The task is to find the strain along [0001] under uniaxial stress at which the density of HfZnO3 (R32) reaches 8.047 g/cm³, within 0.006 g/cm³. Calculations with SevenNet-l3i5 in SevenNet 0.13.0 answer it. Only 0, +0.75, +1.5 and +2.25 % can be used. Other settings are not available for runs.

The first run is at 0 %. It gives 8.082 g/cm³. The value so far is too high. It is known that stretching a crystal usually lowers its density. The next setting is therefore +0.75 %. It gives 8.047 g/cm³. This is within the tolerance. The search ends.